Strain along [001] under uniaxial stress and the density of states near the Fermi level of ZnNi (CsCl type)

Target: a density of states near the Fermi level of 0.56 states/eV per atom (within 0.01 states/eV per atom) for ZnNi (CsCl type). The strain along [001] under uniaxial stress is varied and each setting is calculated with PBE in VASP 6.6.1. The entries for this crystal cover -3.6, -2.4, -1.2 and 0 % and no other settings.

A first calculation at 0 % yields 0.60 states/eV per atom. A value above the target at the end of the range leaves only one direction open. The run with -1.2 % comes next and gives 0.59 states/eV per atom. Continuing in the same direction, the run at -2.4 % gives 0.56 states/eV per atom. The result meets the target of 0.56 states/eV per atom within the tolerance. The search is complete.